Using PBE in VASP, I vary the strain along [100] under uniaxial stress until the volume per atom of Al5Ni (C2/m) is 14.831 Å³ to within 0.007 Å³. I can only run the calculations at -4.5, -3, -1.5 and 0 %.

Run 1 at 0 %: 14.979 Å³. Result is too high. From physics, stretching a crystal usually gives it more volume. Next I ran -3 %, and it gave 14.885 Å³. Drawing a straight line through the last two points puts the target near -4.7 %. At -4.5 %, the nearest available, the result is 14.833 Å³. This is within tolerance, so the search ends after three runs.